**Finding the pressure that gives AlInAs2 (R3m) a chosen volume per atom**

Which pressure gives AlInAs2 (R3m) a volume per atom of 25.35 Å³, within 0.20 Å³? This is found by calculation, with PBE+D3(BJ) in CP2K. No setting other than 0, 2, 4 and 8 GPa can be run.

The first run, at 0 GPa, gives 25.63 Å³. The value so far is too high. Since pressure lowers the volume per atom, the next setting is 2 GPa, on the side this points to. It gives 24.87 Å³. The search ends without a match. 0 GPa and 2 GPa are neighbours among the available settings, and their results bracket 25.35 Å³, yet both fall outside the tolerance. The closer one is 0 GPa, with 25.63 Å³. Linear interpolation puts the target at about 0.7 GPa.